The strain normal to the plane of TiPtSe4 (P-3m1) should come to −1.0 %, within 0.2 %. I searched for the biaxial strain in the (0001) plane that does this, using rev-vdW-DF2 in VASP. The calculations can only be done at -2, -1, +1 and +2 %, so those are the values to pick from.

At −1 %, the result was 1.2 %.

The value is too high. From physics, a crystal that is stretched in a plane usually gets thinner across it. So the next run uses +1 %. The result is −1.0 %. This lies within the tolerance of the target. The search took two runs.